**Finding the biaxial strain in the (001) plane that gives Fe2Co2NiPt (Amm2) the wanted in-plane stress**

At which biaxial strain in the (001) plane does the in-plane stress of Fe2Co2NiPt (Amm2) reach 2.202 GPa, within 0.200 GPa? I ran MACE-MPA-0 calculations in MACE to find out. The runs are limited to the following settings: -2, -1, +1 and +2 %.

Run 1 at -1 % comes out at -0.820 GPa.

More stretching needs more tensile stress. Given that the value is too low, +2 % is the sensible next setting, and it gives 2.147 GPa.

That meets the target of 2.202 GPa within the tolerance. The search is finished.